### Which of the crystals of four elements reaches the wanted elastic constant C13?

Our aim is a crystal with an elastic constant C13 of 40.36 GPa, within 7.00 GPa, among 13 crystals of four elements. We calculate candidates one after the other with PET-OMat-S in UPET 0.3.1.

The following table collects the volume per atom of the candidates from earlier calculations.

| candidate | volume per atom (Å³) |
|---|---|
| Al2CuAsSe2 (I-4m2) | 22.62 |
| CdSnSeS (R-3m) | 24.41 |
| Mg2SiSnN4 (I-4) | 12.52 |
| ScTiAl2O6 (P-3m1) | 10.36 |
| Zr2TaSiC2 (P3m1) | 14.40 |
| AlW6SiC4 (P-6m2) | 12.32 |
| CrInFeO4 (R3m) | 12.56 |
| Be2GeSnAs4 (I-4) | 21.56 |
| Y4AlGa3N8 (P3m1) | 14.85 |
| WMo3Si4Ge4 (I4mm) | 14.47 |
| Hf2AlAsTe2 (P-4m2) | 22.67 |
| TiTaW5Mo (R3m) | 16.28 |
| LiCe2ZnIn2 (P-6m2) | 23.66 |

The choice follows a trend from earlier results for crystals of four elements: where the volume per atom is larger, the elastic constant C13 is mostly lower.

We start with Mg2SiSnN4, which gives 118.93 GPa. The result is too high, so we move to a crystal with a larger volume per atom: Be2GeSnAs4, with 21.56 Å³. It gives 41.66 GPa. This is the crystal in question, and the search ends after two runs.